The question was which of 13 crystals of four elements had a Debye temperature of 513.4 K, within 10.0 K. We calculated the Debye temperature one candidate at a time, with PET-OMAD-S in UPET.

Earlier calculations had already given us the volume per atom of all the candidates. They are listed here.

```
candidate,structure,volume per atom (Å³)
Li3PSe2S2,Fmm2,20.7
TaNbCN,P4/mmm,10.7
Al4SbAsP2,I-42m,23.0
Na2In2SeS3,Cm,21.5
Si2Ge3SnN8,Pm,12.2
KLaAl2As2,Pm,30.5
Ta2NbMoC2,P3m1,13.3
Hf3WCN3,P4mm,11.2
Ba2VInO6,P4/mmm,13.5
GaCdSbSe,R3m,28.3
Mg4SiSn3N8,R3m,13.2
CdAg2GeSe4,I-42m,25.7
ZrHf2MoN4,P-6m2,11.4
```

Earlier work on crystals of four elements had shown that a larger volume per atom mostly meant a lower Debye temperature, so we chose accordingly.

The search began with TaNbCN, at 549.2 K. With the result above the target, we chose Si2Ge3SnN8, which had a larger volume per atom at 12.2 Å³, and got 570.9 K. For Si2Ge3SnN8 the value went the wrong way, which showed that volume per atom did not tell the whole story. The search continued. To bring the value down, the next pick had a larger volume per atom. It was Ta2NbMoC2, whose volume per atom was 13.3 Å³, and the result was 398.0 K. To bring the value up, the next pick had a smaller volume per atom. It was Mg4SiSn3N8, whose volume per atom was 13.2 Å³, and the result was 515.9 K. That matched the target of 513.4 K, and the search ended after four runs.